We require the strain along [001] under uniaxial stress that brings the volume per atom of Na2HgSnTe2S2 (Fmm2) to 32.536 Å³ (tolerance 0.008 Å³). Runs were made with VASP at the HSE06 level. Calculations can only be run at the following settings: 0, +0.5, +1 and +1.5 %.

A first calculation at 0 % yields 32.480 Å³. It is known that stretching a crystal usually gives it more volume. As the present value is too low, the next run uses +0.5 %, which returns 32.536 Å³. The result is within tolerance of the target of 32.536 Å³, and the search closes here.